Finding a crystal with a chosen elastic constant C12 among crystals of space group P4/mmm

We want a crystal with an elastic constant C12 of 160.7 GPa, give or take 5.0 GPa, from a set of 11 crystals of space group P4/mmm. Each candidate gets its own PET-OMAD-S calculation in UPET 0.3.1.

Here is the volume per atom of each candidate, from earlier calculations.

<table>
<tr><th>candidate</th><th>volume per atom (Å³)</th></tr>
<tr><td>Hf3TiN4</td><td>10.93</td></tr>
<tr><td>GaPt6Pb</td><td>15.81</td></tr>
<tr><td>Li2Mg3As2S</td><td>17.71</td></tr>
<tr><td>AgMo3</td><td>15.74</td></tr>
<tr><td>Al4CuIr</td><td>16.45</td></tr>
<tr><td>CuMo</td><td>13.36</td></tr>
<tr><td>Pb2SeS</td><td>27.11</td></tr>
<tr><td>TiTa4Mo5</td><td>16.12</td></tr>
<tr><td>PtPbTeSe</td><td>23.88</td></tr>
<tr><td>PdPt</td><td>14.71</td></tr>
<tr><td>Ta2Al5Cu</td><td>15.34</td></tr>
</table>

Among crystals of space group P4/mmm, a larger volume per atom has mostly gone with a lower elastic constant C12 in earlier results. That guides the choice here. Candidate one is GaPt6Pb, which gives 177.5 GPa. Since the result is too high, we turn to Li2Mg3As2S, which has a larger volume per atom (17.71 Å³). It gives 51.8 GPa. The linear estimate is a volume per atom of about 16.06 Å³. TiTa4Mo5, whose volume per atom is 16.12 Å³, comes nearest and gives 157.5 GPa. That matches 160.7 GPa within the tolerance, so this is our crystal.